## Search over pressure for a target band gap in TaNbO5 (C2/m)

To find the pressure at which the band gap of TaNbO5 (C2/m) comes to 2.01 eV within 0.01 eV, we ran PBEsol calculations in VASP. The possible settings were 0, 2, 4 and 6 GPa, and runs were restricted to these.

At 0 GPa, the first calculation gave 1.80 eV.

After the first run at the end of the range gave too low a value, the only settings left were on one side of it. We ran 4 GPa next. The result was 1.90 eV.

Still short of the target, though moving the right way. We went on to 6 GPa, which gave 2.01 eV.

It lay within the tolerance, and the search stopped there.